This part of the data set records a search for the pressure that brings the band gap of CdTe (wurtzite) to 0.678 eV, to within 0.007 eV, using calculations with PBEsol in Quantum ESPRESSO 7.5. Runs can be carried out at 0, 0.5, 1, 1.5 and 2 GPa and at no other settings.

The initial run is made at 0 GPa and gives 0.659 eV.

The search began at one end of the settings, where the result turned out too low. Only one direction was left open after that, and the following run, at 0.5 GPa, gave 0.694 eV.

No setting met the tolerance. 0 GPa and 0.5 GPa are neighbouring settings whose results lie on either side of the target of 0.678 eV, but neither comes close enough. The closer of the two is 0.5 GPa, with 0.694 eV, and a straight line between the two results reaches the target at about 0.27 GPa.